From 9 crystals that contain copper, a crystal is to be identified whose formation energy is -0.409 eV/atom, within 0.020 eV/atom. The formation energy is obtained one candidate at a time from BEEF-vdW calculations in VASP.

The table below lists the mean atomic mass of each candidate, which is already known.

```
candidate,structure,mean atomic mass (u)
Al4CuIr,P4/mmm,61
TiAlCu,Imma,46
Cu4GeSnTe6,Cm,101
CuPd2Ge,Heusler,87
Cu4TeSe5,I4/m,78
Cu2Rh,CdI2 type,77
Cu2W,P6/mmm,104
GaCuS2,I-42d,49
ZnCu2PbSe2S2,Fmm2,78
```

Earlier results for crystals that contain copper show that those with a higher mean atomic mass mostly have a higher formation energy. This guides the choice of candidates.

1. The search begins with GaCuS2. Its formation energy is calculated to be -0.636 eV/atom.
2. The value is too low. Taking Al4CuIr next, whose mean atomic mass is 61 u and thus higher, gives -0.410 eV/atom.

This crystal is therefore the one sought, and the search ends.